**Matching a wanted formation energy within crystals of space group Pm**

The search covers 14 crystals of space group Pm. Target: a formation energy of −1.02 eV/atom, within 0.09 eV/atom. Each candidate is calculated in turn, with PBEsol in VASP 6.6.1. The table lists the volume per atom for each candidate. The values come from earlier calculations.

```
candidate      volume per atom (Å³)
Zr4HfWN6                       11.4
NbCo4Ni3Si4                    11.2
Y2Al3B3N8                      10.1
TaNbP2O8                       13.0
Ga2In2SbAsP2                   25.3
TaSi3C4                        15.6
PdPtTe2Se2                     21.6
Co2PtIrSi4                     13.0
Ga6In6Sb2AsP9                  24.1
Zn2Pb2Te3S                     29.1
Zr2Ti2Si3Ge                    16.2
Zr4HfVN6                       11.2
Si5Ge4Pb3C4                    17.4
MgMn2CdO4                      13.5
```

The choice is guided by earlier results for crystals of space group Pm. There, a larger volume per atom usually means a higher formation energy. Ga2In2SbAsP2 is calculated first. It gives −0.20 eV/atom. That is too high. The next candidate has a smaller volume per atom: Si5Ge4Pb3C4, at 17.4 Å³. It gives 0.45 eV/atom. The rule of thumb fails for Si5Ge4Pb3C4. The result moved away from the target. The volume per atom is only a partial guide. With the result too high, we chose Y2Al3B3N8, whose volume per atom of 10.1 Å³ was smaller. Its calculation gave −1.03 eV/atom. This is the crystal sought. The search ends after three runs.